## Dependence of the density of NbCr2RuCN (Pm) on biaxial strain in the (001) plane

Calculations with PBE in the unnamed code were used to find the biaxial strain in the (001) plane at which NbCr2RuCN (Pm) has a density of 7.930 g/cm³, within 0.020 g/cm³. The calculations are limited to -1, 0, +1 and +2 %.

We started at 0 % and obtained 8.029 g/cm³. So far the result is too high. It is known that stretching a crystal usually lowers its density. The search therefore moves to +2 %. There the value is 7.825 g/cm³.

The last two runs define a straight line that meets the target at roughly +1.0 %. The nearest setting we could use was +1 %, and it gave 7.927 g/cm³. This meets the tolerance. In total, the search required three runs.

All runs are collected in the following table in chronological order.

```
strain (%)	density (g/cm³)
0	8.029
2	7.825
1	7.927
```